Question: at which pressure does the volume per atom of Cu (fcc) reach 11.562 Å³, within 0.020 Å³? We answer it with calculations using PET-OMat-S in UPET. The available settings are 0, 1.5, 3 and 4.5 GPa. There are no runs at any other setting.

The first run is at 0 GPa and gives 11.782 Å³.

We know that pressure lowers the volume per atom. With the current value too high, that points to 1.5 GPa, and the run there gives 11.664 Å³.

Draw a straight line through the last two points: it hits the target near 2.8 GPa. We take 3 GPa, the closest setting, and get 11.554 Å³.

That meets the target of 11.562 Å³ within the tolerance, which ends the search.